The aim of this search is to find the pressure at which the density of NbMoSeS3 (P3m1) reaches 5.529 g/cm³, within 0.020 g/cm³. The question is answered with r2SCAN+D3(BJ) calculations in VASP. The calculations are possible at the settings 0, 1.5, 3 and 6 GPa and at no others.

The initial run is made at 1.5 GPa and gives 5.393 g/cm³. So far the value is too low. Since pressure raises the density, the next setting should lie on the side that corrects this, and 6 GPa was chosen. It gave 5.726 g/cm³. A linear estimate from the last two points puts the target at roughly 3.3 GPa. The next run is therefore made at 3 GPa, the nearest available setting, and gives 5.519 g/cm³. This is close enough to the target to end the search, which took three runs in total.